# Locating the strain along a shortest lattice vector under uniaxial stress at which ZrS2 (single layer) attains a given maximum zone-centre phonon frequency without LO shift

We seek the strain along a shortest lattice vector under uniaxial stress at which the maximum zone-centre phonon frequency without LO shift of ZrS2 (single layer) equals 338.59 cm⁻¹ to within 0.50 cm⁻¹. The calculations use PBE as implemented in GPAW. Runs are limited to -1.5, -0.75, 0, +0.75 and +1.5 %, and no intermediate settings are available.

We begin at 0 %, which gives 333.76 cm⁻¹. This is too low, and a single run does not show which way to go, so a second run is made at -1.5 %. It gives 338.38 cm⁻¹. The deviation from the target is now within the tolerance. In all, two runs were made.